At which biaxial strain in the (001) plane does the minimum direct gap of Cs2HgF4 (I4/mmm) reach 3.678 eV, within 0.005 eV? Calculations with PBE in FLEUR answer this. Before these calculations, all structures were relaxed with a different method, LDA. Runs can only be done at -3, -1.5, 0, +1.5 and +3 %. Nothing in between is available.

The search begins at 0 %, with a result of 3.628 eV.

The value is below the target. To find the direction, a second run is made at -3 %, giving 3.582 eV.

From a linear estimate through the last two points, the target lies near +3.3 %. The closest available setting, +3 %, yields 3.676 eV.

This lies within the tolerance, and the search ends.